Among 11 crystals that contain oxygen, we look for one with an effective electron mass of 0.54 mₑ, to within 0.04 mₑ. Each candidate is calculated in turn with LDA, using GPAW. For the structures themselves we relied on a previous relaxation with r2SCAN.

Before choosing, we list the band gap of each candidate, which earlier calculations have already provided.

| candidate | structure | band gap (eV) |
|---|---|---|
| Hf2GeSnO8 | Cm | 2.48 |
| ZrHf2GeO8 | Cm | 3.52 |
| Mg2HfGeO6 | Cc | 3.14 |
| LuScSi2O7 | C2/c | 4.33 |
| Mg3ZnCd4O8 | P1 | 0.71 |
| HfTiPb2O6 | Fm-3m | 2.25 |
| LaLuY2O6 | Pm | 3.84 |
| MgZn3O4 | Cm | 1.28 |
| YAl3O6 | R3 | 5.04 |
| Sr2ScNbO6 | Fm-3m | 2.71 |
| ScInBi2O6 | R3 | 2.86 |

For crystals that contain oxygen, earlier results suggest that where the band gap is larger, the effective electron mass is mostly larger as well. That points us toward the next candidate.

We start with ScInBi2O6, which gives 0.76 mₑ. Since the value is too high, we pick a candidate with a smaller band gap. That is Hf2GeSnO8, at 2.48 eV, which yields 0.46 mₑ. The straight line through the two most recent results meets the target at a band gap near 2.58 eV. So Sr2ScNbO6 is next, at 2.71 eV, and it gives 0.57 mₑ. That matches the target of 0.54 mₑ, so this crystal is the one sought.